# Picking one of the crystals that contain tantalum by its shear modulus

We search 11 crystals that contain tantalum for one with a shear modulus of 144 GPa, give or take 5 GPa, running PET-OMAD-S in UPET for one candidate at a time. The table lists the volume per atom of every candidate, taken from earlier calculations.

```
candidate	volume per atom (Å³)
TaV3 (Fm-3m)	14.1
Ta4BC (I422)	13.0
TiTa2NbC4 (R3m)	10.7
TaAlRu2 (Heusler)	14.3
TaNb3P4 (Pmm2)	15.5
TiTaMo2 (Pmmm)	15.8
YTaGa3Ag3 (P-4m2)	17.8
Ta4Nb2AsPC4 (Cm)	14.0
HfTaVC3 (Imm2)	10.7
TaNbRu6 (P4/mmm)	14.3
TiTaRu2 (Heusler)	14.8
```

Within crystals that contain tantalum, earlier results show that a larger volume per atom mostly means a lower shear modulus. The search relies on this rule for these crystals only.

The calculation for TaV3, our first pick, gives 11 GPa.

Since the value is too low, we try TiTa2NbC4, which has a smaller volume per atom (10.7 Å³). Result: 156 GPa.

Above target, so a larger volume per atom is next: Ta4BC (13.0 Å³) gives 147 GPa.

That matches 144 GPa, and the search ends with this crystal after three runs.